At what strain along [001] under uniaxial stress would the mean nearest-neighbour distance of ScIn7N8 (C2/m) reach 2.305 Å, within 0.002 Å? Calculations with PBE in VASP were used to find out. Only a fixed set of settings was available for the simulations: -3, -2, -1 and 0 %.

At 0 %, the starting point, the result was 2.330 Å.

With the current value too high, the search drew on a basic fact: stretching a crystal usually moves its atoms apart. Following it, the next run was made at −2 % and gave 2.305 Å.

This result fell within the tolerance, so no further runs were needed. In all, the search took two runs.